The density of Si2N2O (Cmc2_1) should reach 2.827 g/cm³, within 0.004 g/cm³. The biaxial strain in the (001) plane needed for this is found from revPBE+D3(BJ) calculations in CP2K. Calculations are available only at the following settings: -0.5, 0, +0.5 and +1 %.

Starting at +0.5 %, the value comes out as 2.852 g/cm³.

The value so far is too high. Since stretching a crystal usually lowers its density, the next run uses +1 %, which gives 2.826 g/cm³. The result meets the target of 2.827 g/cm³ within the tolerance, so no further run is needed. The search took two runs.